**Films with (100) faces screened for a given ionisation energy**

The aim was to find which of 11 films with (100) faces had an ionisation energy of 6.904 eV, within 0.090 eV. The ionisation energy was calculated for one candidate at a time with PBE in SIESTA.

Each candidate's mean nearest-neighbour distance, known from previous calculations, is shown in the table below.

```
candidate,crystal structure,film,mean nearest-neighbour distance (Å)
MgZn2O3(100),C2,9.7 Å,1.9596
HfO2(100),P4_2/nmc,3.6 Å,1.9958
LaNbSi2O8(100),I-4m2,10.3 Å,1.7482
Zn4CdTe5(100),I-4m2,8.9 Å,2.6758
AlGaO3(100),C2/m,17.7 Å,1.8286
KClO3(100),Pnma,20.7 Å,1.8031
GeO2(100),P4_12_12,7.5 Å,1.7841
Cd4HgS5(100),I-4m2,6.3 Å,2.5255
InTe(100),I4/mcm,12.9 Å,3.0427
ZnSnO3(100),C2/m,12.6 Å,1.9915
In3Sb2As(100),I-4m2,6.9 Å,2.7976
```

For films with (100) faces, a larger mean nearest-neighbour distance had mostly gone with a lower ionisation energy in earlier results, and this was used to decide which candidate to try. The first candidate was InTe(100), with an ionisation energy of 4.850 eV. Since the value fell short of the target, ZnSnO3(100), with its smaller mean nearest-neighbour distance of 1.9915 Å, was taken next, giving 6.138 eV. Too low, so the search moved to a smaller mean nearest-neighbour distance, choosing LaNbSi2O8(100) at 1.7482 Å. It gave 6.855 eV. Its result matched 6.904 eV within the tolerance, which made it the crystal looked for.